Which of 11 films that contain magnesium has an electron affinity of 2.4 eV, within 0.1 eV? The electron affinity was calculated with PBEsol in GPAW, one candidate at a time. Structures were relaxed with r2SCAN first, and the properties were then calculated on those fixed structures with a different method. For reference, here is the band gap of every candidate, taken from previous calculations.

| candidate | crystal structure | film | band gap (eV) |
|---|---|---|---|
| MgSiO3(001) | C2/c | 4.9 Å | 3.292 |
| MgCdHgTe3(010) | Imm2 | 9.2 Å | 1.317 |
| SrMgSe2(110) | P4/mmm | 8.9 Å | 0.855 |
| MgSe(11-20) | – | 8 Å, Se at the surface | 2.842 |
| MgCd5SeS5(10-10) | P31m | 12.4 Å | 1.751 |
| MgCd2Te2Se(010) | Cm | 6.7 Å | 1.841 |
| MgPb2Te2Se(110) | I4mm | 6.3 Å | 0.661 |
| MgO(001) | – | 8 Å, Mg at the surface | 3.803 |
| Mg4Se3S(11-20) | P-6m2 | 6.7 Å | 2.289 |
| Mg2TeSe(11-20) | – | 8 Å, Te at the surface | 2.656 |
| MgZnO2(11-20) | P3m1 | 9.8 Å | 2.022 |

For films that contain magnesium, previous calculations suggest a simple rule: where the band gap is larger, the electron affinity is mostly smaller. The next candidate is picked accordingly. A first calculation for Mg2TeSe(11-20) yields an electron affinity of 3.4 eV. The result lies above the target. We therefore moved to a larger band gap and tried MgO(001) (3.803 eV), which gives 1.6 eV. A linear estimate from the last two results points to a band gap near 3.293 eV. The closest remaining candidate is MgSiO3(001), at 3.292 eV, which yields 2.4 eV. So this is the crystal we were after, and no further candidates need checking.